Target: a Debye temperature of 323.0 K, within 8.0 K, among 9 crystals that contain lutetium. Candidates were calculated one by one with SevenNet-0 in SevenNet. From earlier calculations, the candidates have the following mean nearest-neighbour distances:

\begin{tabular}{lrr}
\hline
candidate & structure & mean nearest-neighbour distance (Å) \\
\hline
La2LuY3O9 & P3m1 & 2.321 \\
LuScNb2O8 & P2 & 1.977 \\
LaLu5Al2O12 & Cm & 1.980 \\
LuAlGaInO6 & Cm & 1.938 \\
Ca2LuRuO6 & C2/m & 2.074 \\
LuScAl2Se6 & P2\_1/c & 2.535 \\
La3LuO6 & R-3 & 2.286 \\
LuHgSn & half-Heusler & 2.964 \\
LuYSc2O6 & R3 & 2.134 \\
\hline
\end{tabular}

The choice is guided by earlier results for crystals that contain lutetium: in these, a larger mean nearest-neighbour distance usually comes with a lower Debye temperature.

We began with LuYSc2O6, which gives 486.7 K. Too high. A larger mean nearest-neighbour distance should help, so LuScAl2Se6 (2.535 Å) comes next, giving 240.4 K. A linear estimate from the last two points suggests a mean nearest-neighbour distance near 2.401 Å. The closest remaining candidate is La2LuY3O9, at 2.321 Å, giving 276.1 K. Below the target, hence a smaller mean nearest-neighbour distance: La3LuO6, with 2.286 Å, gives 323.2 K. This meets the target of 323.0 K, so it is the crystal in question.